The pressure is sought at which the density of Rh (fcc) comes to 12.913 g/cm³, to within 0.020 g/cm³. Runs use PBEsol with VASP. The answer is limited to the computed settings, which are 0, 3, 6 and 9 GPa.

The search begins at 0 GPa with a result of 12.661 g/cm³. So far the value is too low. It is known that pressure raises the density. Accordingly 3 GPa is tried next and yields 12.786 g/cm³. A straight line through the last two runs reaches the target at about 6.0 GPa. The nearest available setting, 6 GPa, gives 12.907 g/cm³. The result meets the target of 12.913 g/cm³ within the tolerance. The search is complete.